Screening of crystals that contain arsenic for a given minimum direct gap

The aim was to find which of 9 crystals that contain arsenic has a minimum direct gap of 1.417 eV, within 0.060 eV. Candidates were calculated one after another using LDA in CP2K 2026.2. The following table reports, for each candidate, the mean nearest-neighbour distance obtained in earlier calculations.

| candidate | structure | mean nearest-neighbour distance (Å) |
|---|---|---|
| B8AsN7 | Fmm2 | 1.48 |
| Al2Ga5As5P2 | R3m | 2.39 |
| Ga3In2As3P2 | Imm2 | 2.43 |
| AlGa2InAs4 | Pm | 2.45 |
| RbSnAs | P6_3mc | 2.91 |
| Al2Ga2AsP3 | Amm2 | 2.35 |
| B3AsP2 | P3m1 | 1.95 |
| Al7Sb3As4 | R3m | 2.49 |
| Ga3AlAs4 | P3m1 | 2.43 |

Among crystals that contain arsenic, a larger mean nearest-neighbour distance mostly goes with a smaller minimum direct gap, according to earlier results. We use this to guide the search.

AlGa2InAs4 was calculated first and gave a minimum direct gap of 0.477 eV. To raise the result, the next candidate needed a smaller mean nearest-neighbour distance. B3AsP2, with 1.95 Å, gave 2.683 eV. The last two results define a straight line that reaches the target at a mean nearest-neighbour distance of about 2.24 Å. The nearest remaining candidate, Al2Ga2AsP3 with 2.35 Å, gave 1.414 eV. It is therefore the crystal that was looked for. The search required three runs.